The pressure needed for a chosen Fermi velocity in GaCuTeO (P3m1)

The question is at which pressure the Fermi velocity of GaCuTeO (P3m1) reaches 4.84 ×10⁵ m/s, within 0.01 ×10⁵ m/s. We answer it with PBE+U calculations in GPAW 26.7.0. The settings we can actually compute are 0, 1.5, 3 and 4.5 GPa, and no others.

Run one, at 0 GPa: 4.64 ×10⁵ m/s. The first run used a setting at the end of the range. Its result was too low. Only settings on one side remain. The next run uses 3 GPa. It gives 4.84 ×10⁵ m/s. That is within the tolerance, so the search stops here.